The question was which of these 10 films that contain boron has a minimum direct gap of 3.0 eV, give or take 0.1 eV. I ran the candidates one by one with PBEsol in Quantum ESPRESSO 7.5. Earlier calculations give the mean nearest-neighbour distance for each candidate:

```
candidate,crystal structure,film,mean nearest-neighbour distance (Å)
BN(110),zinc blende,12.7 Å,1.5308
VBS4(100),I-4,5.1 Å,1.9797
LaBO3(010),Pnma,10.2 Å,1.5712
AlBN2(010),Cm,8.1 Å,1.5659
ZrBN2Cl(100),I-4m2,5.9 Å,1.7409
AlGaBP3(010),Imm2,3.6 Å,2.1008
GaBP2(11-20),P3m1,7.0 Å,2.0278
Mg3BN3(110),P4/mmm,10.9 Å,1.7509
B2PN(11-20),P3m1,7.2 Å,1.6232
Al2BAs2P(010),–,"11 Å, P at the surface",2.1719
```

For films that contain boron, earlier results show a clear trend. A larger mean nearest-neighbour distance usually means a smaller minimum direct gap. So I picked candidates with that in mind.

The first run was for AlBN2(010). It gave a minimum direct gap of 2.1 eV. That falls short. A crystal with a smaller mean nearest-neighbour distance should help, so I ran BN(110), whose mean nearest-neighbour distance is 1.5308 Å. It gave 2.9 eV. That matches 3.0 eV within the tolerance. This is the one. It took two runs.